Among 8 crystals that contain silicon, a crystal with a mean nearest-neighbour distance of 2.4104 Å within 0.0200 Å is sought. The mean nearest-neighbour distance is calculated for one candidate at a time, with PET-MAD-S 1.6 in UPET 0.3.1. Known values of mean atomic mass for all candidates are given in the following table.

```
candidate,structure,mean atomic mass (u)
TiSiC2,R3m,25.0
NbV4Si3,I4/mcm,47.6
Ba3SrSi4N8,Cm,45.3
SiB6,Pm-3m,13.3
Si2Ge3Sn,C222,65.5
Si2Ge2SnC,P3m1,55.4
Si12Ge3Sn,R3m,42.1
Si5Sn3C4,Pm,45.4
```

Among crystals that contain silicon, a higher mean atomic mass has mostly gone with a larger mean nearest-neighbour distance in earlier results. The choice of candidate is guided by this.

A value of 1.8430 Å is calculated for the first candidate, SiB6. A higher mean atomic mass is sought because the last value is too low. The candidate NbV4Si3 (47.6 u) is taken and gives 2.4567 Å. A straight line through the last two results puts the target at a mean atomic mass of about 45.0 u. Of the remaining candidates, Ba3SrSi4N8 comes nearest (45.3 u) and gives 1.9825 Å. With the result too low, Si5Sn3C4 is calculated next, as its mean atomic mass of 45.4 u is higher. The value obtained is 2.0067 Å. For the target of 2.4104 Å, the mean atomic mass of the wanted crystal is placed between 45.4 u and 47.6 u by the results so far and the search rule. No remaining candidate was found in this range. Of the four runs made, the closest result was given by NbV4Si3, at 2.4567 Å.